Setting the mean nearest-neighbour distance of RbPbI2Br (Pmmm) by adjustment of the pressure

The question is at which pressure the mean nearest-neighbour distance of RbPbI2Br (Pmmm) reaches 3.175 Å, to within 0.010 Å. Calculations with VASP at the r2SCAN level are used to answer it. Calculations are, however, available only at 0, 1.5, 3 and 6 GPa, so the answer must be drawn from these settings alone.

A first calculation at 0 GPa produces 3.302 Å. It is known that pressure usually brings the atoms closer together. As the result obtained so far is too high, the search moves accordingly to 3 GPa, where the value is 3.178 Å. This falls within the tolerance, and the search concludes after two runs.